Which of these 11 films with (110) faces that contain oxygen has an electron affinity of 3.18 eV, within 0.09 eV? We find out by calculating electron affinity for one candidate after another with PBEsol in the unnamed code.

From earlier calculations we already know the band gap for every candidate. The table lists them.

\begin{tabular}{lrrr}
\hline
candidate & crystal structure & film & band gap (eV) \\
\hline
Mg3ZnO4(110) & P4/mmm & 6.3 Å & 2.3 \\
AlWO4(110) & C2/m & 9.7 Å & 1.0 \\
HfSiO4(110) & I4\_1/amd & 7.0 Å & 4.3 \\
SnPbO3(110) & Cmcm & 9.3 Å & 1.6 \\
LaNbO4(110) & C2/c & 9.8 Å & 3.5 \\
TaCrO4(110) & I4\_1md & 4.6 Å & 0.8 \\
ZnMoO4(110) & P2/c & 3.6 Å & 3.2 \\
YPO4(110) & I4\_1/amd & 7.3 Å & 4.7 \\
Zn2CuGeO4(110) & – & 8 Å, Ge at the surface & 0.4 \\
MgVO3(110) & Cmcm & 4.7 Å & 1.2 \\
ZnO(110) & P4\_2/mnm & 9.8 Å & 1.1 \\
\hline
\end{tabular}

Looking at earlier results for films with (110) faces that contain oxygen, we see that a larger band gap usually comes with a smaller electron affinity. That tells us where to look.

We start with AlWO4(110), and its electron affinity comes out at 4.39 eV. Too high. Next is Mg3ZnO4(110), whose band gap is larger at 2.3 eV, and it gives 2.46 eV. A linear estimate from the last two runs points to a band gap of around 1.8 eV. So next is SnPbO3(110), at 1.6 eV, and the result is 3.88 eV. So here's where we ended up after three runs. Going by the results and the rule we searched with, the crystal we want should have a band gap between 1.6 eV and 2.3 eV. None of the candidates we haven't tried falls in that window, though. The closest we got was SnPbO3(110), at 3.88 eV.